Sought: the strain along [0001] under uniaxial stress that gives ScInN2 (R-3m) a uniaxial stress of 9.8 GPa ± 1.0 GPa. Method: PBE. Program: VASP 6.6.1. Calculations are available only at -3, -1.5, +1.5 and +3 %.

An initial calculation at -1.5 % gives -4.8 GPa. It is known that more stretching needs more tensile stress. As the value so far is too low, the search continued with +1.5 %. The result was 4.8 GPa. By a linear estimate from the two latest runs, the target lies at about +3.1 %. The run is made at +3 %, the nearest possible setting, and gives 9.5 GPa. This meets the target within the tolerance. No further runs were made.